Locating the biaxial strain in the (010) plane at which Ba2YGaS5 (Cmc2_1) attains a given band gap

At what biaxial strain in the (010) plane does the band gap of Ba2YGaS5 (Cmc2_1) reach 1.790 eV, within 0.006 eV? We answer this with PBE calculations in SIESTA. The crystal structures had been relaxed with PBEsol before these calculations. Runs are limited to -1.5, -1, -0.5 and 0 %, and no intermediate settings are available.

We begin at 0 %, which gives 1.674 eV. At the extreme setting used first, the value was too low. Settings on one side are therefore the only ones left, and -0.5 % was tried next. It gave 1.733 eV. A linear estimate from the last two results places the target near -0.98 %. We therefore run at -1 %, the closest available setting, and obtain 1.764 eV. Drawing a straight line through the two most recent points gives about -1.42 % for the target. The closest setting we can use is -1.5 %, and it yields 1.791 eV. The result is within the tolerance of the target value, so no further runs are needed.